For AlIn2BSb4 (Pmm2), we want a lattice parameter b of 8.3970 Å (within 0.0800 Å) and ask which share of Sb replaced by As gives it. Calculations with PBEsol in SIESTA were used to find out. Only the settings 0, 12.5, 62.5, 87.5 and 100 % were possible for the runs.

At 62.5 %, the result is 8.1763 Å. This is lower than we want, and we need a second point to see which way to go. At 0 % we get 8.6555 Å. Drawing a straight line through the last two results puts the target near 34 %, so we ran the closest available setting, 12.5 %, and got 8.5756 Å. The target of 8.3970 Å lies between the results for 12.5 % and 62.5 %, which are neighbouring settings, but neither result is within the tolerance. The closest one is 12.5 % with 8.5756 Å. A straight line between the two results would reach the target at about 35 %.